### Finding a crystal with a wanted elastic constant C44 among crystals that contain carbon

Using UPET 0.3.1 with PET-OMat-S, the elastic constant C44 is calculated for one candidate at a time, to find which of 14 crystals that contain carbon has a value of 40.1 GPa, within 3.0 GPa.

The following table shows the formation energy of the candidates, which is known from earlier calculations.

| candidate | structure | formation energy (eV/atom) |
|---|---|---|
| Ti2VCN2 | P3m1 | -1.30 |
| VGaSiC | P3m1 | 0.51 |
| Mg2Ni4RhRuC2 | I4/mmm | -0.18 |
| NbW3CN3 | P3m1 | -0.40 |
| Ge2Sn3C | I-4m2 | 0.45 |
| TiAlMoC | P-3m1 | -0.49 |
| Mn6ZnGeC2 | P4/mmm | -0.13 |
| VMnC | I-4m2 | -0.21 |
| ScTiInC | P-6m2 | -0.63 |
| Zr2VC | P6_3/mmc | -0.22 |
| Nb2VCN2 | I4/mmm | -0.80 |
| VSi4C5 | P3m1 | -0.12 |
| Lu3TlC | Pm-3m | -0.55 |
| FeBC | P6_3mc | 0.07 |

Earlier results for crystals that contain carbon show that those with a higher formation energy mostly have a lower value of the elastic constant C44. This was used to guide the choice of candidates. The first candidate is VMnC, and its elastic constant C44 comes out as 73.3 GPa. Since the result is above the target, a crystal with a higher formation energy is chosen next. This is Ge2Sn3C, whose formation energy is 0.45 eV/atom, and it gives 41.3 GPa. Since this lies within the tolerance, this crystal is the one being searched for.